You wanted to know at which biaxial strain in the (0001) plane HgO (P3_221) has a band gap of 1.112 eV, to within 0.005 eV. I ran LDA in FLEUR at several settings to find out. All structures had been relaxed beforehand with PBE+D3(BJ). For the setting itself, the options are limited to -1.5, -0.75, 0, +0.75 and +1.5 %.

The run at 0 % came first, with 1.137 eV. The value was above the target, so I added a run at -1.5 % to see the direction. That gave 1.089 eV. Going by a straight line through the last two points, about -0.78 % should hit the target. The nearest setting, -0.75 %, gave 1.111 eV. This lands close enough to the target of 1.112 eV, and the search ended after three runs.

For reference, here are all of these runs in a table, in the order they were done.

```
strain (%),band gap (eV)
0,1.137
-1.5,1.089
-0.75,1.111
```